Finding the strain along [110] under uniaxial stress that gives MgO (rock salt) a target minimum direct gap

We determine the strain along [110] under uniaxial stress at which the minimum direct gap of MgO (rock salt) reaches 4.40 eV within 0.02 eV, using PBEsol calculations in Elk. We considered exclusively the values 0, +1.2, +2.4 and +3.6 %.

We start at 0 % and obtain 4.66 eV.

Here the first setting, taken from one end of the range, gave too high a result. Consequently, the search moves to +2.4 %, which gives 4.39 eV. This lies within the tolerance of the target, so the search ends after two runs.